## Adjusting biaxial strain in the (0001) plane to reach a target strain normal to the plane in Mg3P2 (P-3m1)

At which biaxial strain in the (0001) plane does the strain normal to the plane of Mg3P2 (P-3m1) reach -0.603 %, within 0.060 %? Calculations with PBEsol in Quantum ESPRESSO 7.5 answer the question. Calculations are available only at -1, -0.5, +0.5 and +1 %.

The search begins at -0.5 %, which gives 0.316 %. So far the value is too high. It is known that a crystal that is stretched in a plane usually gets thinner across it, and this points to +0.5 % as the next setting. The calculation there gives -0.320 %. The last two runs, joined by a straight line, point to about +0.94 %. The nearest setting on offer is +1 %. It gives -0.642 %. This meets the target of -0.603 % within the tolerance, which ends the search.